Calculations with PET-OMAD-S in UPET are used to search 10 crystals that contain tin for a mean nearest-neighbour distance of 2.0200 Å, within 0.0500 Å. One candidate is calculated at a time.

Known values of the mean atomic mass for the candidates are as follows.

```
candidate    structure  mean atomic mass (u)
Si4SnC5           Imm2                  29.1
SiSn         CsCl type                  73.4
Si5Sn3            P3m1                  62.1
MoSnO5          Pmc2_1                  42.1
Cd2Sn4Se3S3       P2/m                  86.1
AlInSn4N2        P-6m2                  80.6
SnPb4Te5        I4/mmm                 158.6
Li8SnO6            R-3                  18.0
Na2MgSn       P6_3/mmc                  47.2
MgZnSnO4          Imma                  38.9
```

Within crystals that contain tin, earlier results show a larger mean nearest-neighbour distance for most of those with a higher mean atomic mass. This serves as a guide in choosing among the candidates. The search begins with Si5Sn3. Its mean nearest-neighbour distance is calculated as 2.4865 Å. Since the result exceeds the target, the next candidate should have a lower mean atomic mass. This is Si4SnC5 (29.1 u), which gives 1.9068 Å. Drawing a straight line through the two most recent results gives a mean atomic mass of roughly 35.5 u. Among those left, MgZnSnO4 (38.9 u) is nearest and yields 2.0245 Å. This crystal matches the target of 2.0200 Å within the tolerance. The search ends after three runs.